**PbS (rock salt): finding the share of S replaced by Te that gives the wanted volume per atom**

For PbS (rock salt), which share of S replaced by Te gives a volume per atom of 29.488 Å³? A result within 0.300 Å³ counts. We find out with PET-OMat-S in UPET 0.3.1. The calculations can be done at 0, 25, 50 and 75 %. No other settings are available.

Our first setting is 50 %. It gives 31.540 Å³.

Too high. We do not yet know which way the setting should move. A second run at 25 % gives 29.386 Å³. This is close enough to the target of 29.488 Å³, and we stop after two runs.